Which of 10 sheets that contain selenium has an effective hole mass of 0.52 mₑ, within 0.03 mₑ? The effective hole mass is calculated for one candidate at a time with PBE+D3(BJ) in VASP 6.6.1. Earlier calculations provide the minimum direct gap for all candidates, shown in the table.

| candidate | form | minimum direct gap (eV) |
|---|---|---|
| Ta2Se5 | single layer | 0.77 |
| WSe2 | 2 layers | 1.60 |
| WMoSe3S | 3 layers | 0.95 |
| Sn5Se7S3 | 2 layers | 0.74 |
| Sn2Se3S | 3 layers | 0.78 |
| Bi2Sb2Te4SeS | 2 layers | 0.45 |
| BiAsTeSe2 | single layer | 1.25 |
| ZrSnSe3S | 2 layers | 0.86 |
| HfSnSe4 | 2 layers | 0.90 |
| Sn5SeS9 | single layer | 1.15 |

For sheets that contain selenium, earlier results suggest that the effective hole mass is mostly larger where the minimum direct gap is larger. The choice of candidates follows this trend.

For the first candidate, ZrSnSe3S, the result is 0.29 mₑ. Since the value is too low, the search turns to a larger minimum direct gap, choosing Sn5SeS9 (1.15 eV). It gives 0.44 mₑ. By a linear estimate from the last two results, the target lies near a minimum direct gap of 1.30 eV. The closest remaining candidate is BiAsTeSe2 (1.25 eV), which gives 0.65 mₑ. The search ended without a match. Judging by the results so far and the rule that guided the search, the wanted crystal should have a minimum direct gap between 1.15 eV and 1.25 eV, but none of the untried candidates falls in that range. The closest result was that of Sn5SeS9, at 0.44 mₑ.